### Log: change in volume per atom of ZrGeO4 (I-4m2) as a function of pressure

Using PBE in Quantum ESPRESSO, I vary the pressure until the change in volume per atom of ZrGeO4 (I-4m2) is −3.871 % to within 0.200 %. I can only run the calculations at 2, 4, 6 and 8 GPa.

I started at 6 GPa and got −3.304 %. Above target. One run is not enough to choose a direction, so next is 2 GPa, giving −1.161 %. The last step went the wrong way, so I went to 8 GPa, on the other side. It gives −4.289 %. Neither 6 GPa nor 8 GPa gets within tolerance of the target, although −3.871 % lies between their results and they are adjacent settings. I note 8 GPa as the closest, with −4.289 %. A straight line through both results crosses −3.871 % at about 7.2 GPa.

I list every run so far below, in the order in which it was made.

| pressure (GPa) | change in volume (%) |
|---|---|
| 6 | −3.304 |
| 2 | −1.161 |
| 8 | −4.289 |